Finding the biaxial strain in the (110) plane at which MnPt (P4/mmm) has the desired volume per atom

The aim is to find the biaxial strain in the (110) plane at which the volume per atom of MnPt (P4/mmm) comes to 15.17 Å³, within 0.01 Å³. Calculations with optB88-vdW in VASP are used for this. Runs may be made at -1, -0.5, 0, +0.5 and +1 %. No other settings are possible.

The initial run at 0 % gives a value of 15.04 Å³. The value obtained is too low. Physically, stretching a crystal usually gives it more volume. The search accordingly proceeds to +1 %, with a result of 15.17 Å³. This agrees with the target of 15.17 Å³ within the tolerance. The search stops.